At which thickness of a hydrogen-capped film with (111) faces does the minimum direct gap of C (diamond) reach 2.901 eV, within 0.010 eV? This is determined by calculations with PBEsol in GPAW. Runs are possible only at the following settings: 4.1, 6.2, 8.2 and 10.3 Å.

The search begins at 4.1 Å, which gives 3.031 eV.

Since the first run, at the outermost setting, came out too high, the search is confined to the settings on one side of it. The next run, at 6.2 Å, gave 2.894 eV.

This falls within the tolerance, so no further settings were tried.